Selecting a crystal with a prescribed surface energy from films that contain sulfur

To find a surface energy of 0.37 J/m² within 0.03 J/m² among 10 films that contain sulfur, the candidates are calculated one by one with PBE in Quantum ESPRESSO.

For each candidate, the mean nearest-neighbour distance is known from earlier calculations and is given below.

```
candidate        crystal structure    film  mean nearest-neighbour distance (Å)
YS(001)                  rock salt  11.1 Å                               2.7338
ZnS(11-20)                wurtzite   7.7 Å                               2.2940
Cd5Se2S3(11-20)               R-3m   5.9 Å                               2.7242
Hf2S3O(001)                   P2_1  19.7 Å                               2.2642
Pb2TeS(11-20)                 R-3m   4.4 Å                               2.8137
CdZnS2(11-20)                  R3m   8.0 Å                               2.3611
ZnCd2Se2S(010)                  Cm   4.2 Å                               2.4021
CoSbS(100)                  Pmn2_1   9.1 Å                               2.2659
Pb3SeS2(100)                  Imm2   8.6 Å                               2.8157
Nb4CS2N(11-20)               P-3m1   8.3 Å                               2.2366
```

Among films that contain sulfur, a larger mean nearest-neighbour distance mostly goes with a smaller value of surface energy, according to earlier results. The search makes use of this.

The first candidate is Hf2S3O(001), with a surface energy of 0.68 J/m². The result lies above the target. The search therefore moves to ZnCd2Se2S(010), whose mean nearest-neighbour distance is larger at 2.4021 Å, and obtains 0.23 J/m². A linear estimate from the last two results puts the target near a mean nearest-neighbour distance of 2.3592 Å. The nearest remaining candidate is CdZnS2(11-20) (2.3611 Å), which yields 0.31 J/m². The last two results, joined by a straight line, point to a mean nearest-neighbour distance of about 2.3304 Å. ZnS(11-20), with 2.2940 Å, is the closest remaining candidate and gives 0.36 J/m². This crystal fulfils the condition, which concludes the search.